Which of 8 crystals of space group I-42d that contain oxygen has a density of 2.9 g/cm³, to within 0.1 g/cm³, is determined by calculating one candidate after another with SevenNet-l3i5 in SevenNet 0.13.0. The candidates are listed below together with their mean atomic masses, which are known in advance.

```
candidate  mean atomic mass (u)
Mg2TiO4                   22.92
Mg2GeO4                   26.46
BaGeH2O4                  34.50
SrGeH2O4                  28.28
Mg2SnO4                   33.05
CaGeH2O4                  22.34
Mg2SiO4                   20.10
AlCuO2                    30.63
```

Candidates were chosen with reference to earlier results for crystals of space group I-42d that contain oxygen, which show that a higher mean atomic mass mostly goes with a higher density.

The first candidate is BaGeH2O4, for which a density of 4.3 g/cm³ is obtained.

A crystal with a lower mean atomic mass is required because the result lies above the target. CaGeH2O4, with a mean atomic mass of 22.34 u, is calculated next and gives 3.5 g/cm³.

With the result above the target, Mg2SiO4 is selected next for its lower mean atomic mass of 20.10 u. This yields 2.9 g/cm³.

This is within the tolerance of the target, 2.9 g/cm³, and this crystal is therefore identified as the one sought. The search ended after three runs.